### The defect formation energy of zirconium vacancies compared with a target value

We look for a crystal with a defect formation energy of 6.7 eV, allowing 0.3 eV, among 10 zirconium vacancies. One candidate at a time is calculated with PBE+D3(BJ) in GPAW 26.7.0. Previous calculations provide the maximum shift of a host atom of each candidate. They are listed in the table below.

| candidate | crystal structure | defect | max. shift of a host atom (Å) |
|---|---|---|---|
| ZrTeSe | P3m1 | Zr vacancy, cell of 26 atoms | 0.093 |
| ZrHfS4 | P2/m | Zr vacancy, cell of 23 atoms | 0.902 |
| ZrSnSe2S2 | Pm | Zr vacancy, cell of 23 atoms | 0.776 |
| ZrHf2S6 | P-3m1 | Zr vacancy, cell of 35 atoms | 0.056 |
| ZrHf2Se6 | P-3m1 | Zr vacancy, cell of 35 atoms | 0.114 |
| ZrHfSe4 | P-3m1 | Zr vacancy, cell of 23 atoms | 0.073 |
| ZrSeS | P-6m2 | Zr vacancy (next to 6 S), cell of 23 atoms | 0.502 |
| ZrS2 | CdI2 type | Zr vacancy, cell of 26 atoms | 0.982 |
| ZrTiS4 | P-3m1 | Zr vacancy, cell of 23 atoms | 0.046 |
| ZrBr3 | P6_3/mcm | Zr vacancy, cell of 23 atoms | 0.412 |

Within zirconium vacancies, the defect formation energy has mostly been lower where the maximum shift of a host atom is larger, according to earlier results. This rule, limited to zirconium vacancies, steers the choice of candidates.

First calculated is the Zr vacancy in ZrTiS4, and the result is 8.9 eV.

Since the result lies above the target, we turn to a crystal with a larger maximum shift of a host atom. This is the Zr vacancy in ZrSeS, at 0.502 Å, and it gives 6.6 eV.

This crystal is the one that was looked for, so the search ends here.